## Finding the biaxial strain in the (100) plane that gives KLaHfTiO6 (Pmm2) a target band gap

Target: a band gap of 2.354 eV for KLaHfTiO6 (Pmm2), within 0.020 eV. I vary the biaxial strain in the (100) plane and calculate with PBE, using SIESTA. I relaxed all crystal structures with PBEsol before these calculations. Only -1.2, 0, +1.2 and +2.4 % can be computed, so I stay with those.

First run, at +2.4 %: 2.458 eV.

Since the first run sat at an extreme setting and gave too high a value, only one direction is left to search. The next run used 0 %. It gave 2.259 eV.

A linear estimate gives about +1.1 %. I take +1.2 %, the nearest setting, and get 2.364 eV.

This result is within the tolerance, so no further runs are needed.